The biaxial strain in the (0001) plane at which CoNiCu2 (P3m1) attains a mean nearest-neighbour distance of 2.5011 Å, within 0.0030 Å, is sought through calculations with EAM in LAMMPS. The runs are restricted to -2.4, -1.6, -0.8 and 0 %.

The search starts at 0 %, with 2.5127 Å.

The result is too high, and because stretching a crystal usually moves its atoms apart, the correction points toward -0.8 %. The run there gives 2.4993 Å. This meets the target of 2.5011 Å: at -0.8 % the value is 2.4993 Å, after two runs.